Runs with PBE in Quantum ESPRESSO determine at which thickness of a film with (110) faces the minimum direct gap of CdSe (zinc blende) equals 1.338 eV, within 0.020 eV. For this question, the workflow performs runs at 6.6, 8.8, 11 and 13.2 Å and at no intermediate setting.

A first run at 11 Å returns 1.182 eV. This is too low, and one run does not show which way to move, so the second run goes to 6.6 Å. It gives 1.434 eV.

Since the runs at 6.6 Å and 11 Å bracket the target, we try 8.8 Å in between and obtain 1.326 eV. This lies within the tolerance of the target, so the search ends here.